Screening of crystals that contain iridium for a given density of states near the Fermi level

We ask which of 11 crystals that contain iridium has a density of states near the Fermi level of 0.382 states/eV per atom, within 0.040 states/eV per atom. We compute the density of states near the Fermi level for one candidate at a time with LDA in VASP. Before computing these properties, we relaxed each structure with PBEsol. The following table gives the known mean atomic mass for all candidates.

\begin{tabular}{lrr}
\hline
candidate & structure & mean atomic mass (u) \\
\hline
CuIr2 & fluorite & 149.3 \\
IrRu & C2/m & 146.6 \\
ZrV2IrSi4 & Pm & 62.2 \\
ZrNb2IrSi4 & Pm & 72.7 \\
PdIrGe & P4/nmm & 123.8 \\
CuIr & P4/mmm & 127.9 \\
Al4CuIr & P4/mmm & 60.6 \\
ZrHf2IrSi4 & Pm & 94.1 \\
BaSrIrO4 & I4mm & 68.7 \\
Co3Ir & P-6m2 & 92.3 \\
Ni2PdIrSi2Ge2 & Pm & 77.2 \\
\hline
\end{tabular}

Previous results on crystals that contain iridium indicate that the density of states near the Fermi level is mostly higher where the mean atomic mass is higher. The search relies on this trend.

Our first candidate, CuIr, yields 1.491 states/eV per atom. The value lies above the target, so we move to a lower mean atomic mass. ZrV2IrSi4 has 62.2 u and gives 0.595 states/eV per atom. Since the value is above the target, we try Al4CuIr, with a lower mean atomic mass of 60.6 u. This gives 0.405 states/eV per atom. This lies within the tolerance, so this crystal is the one looked for.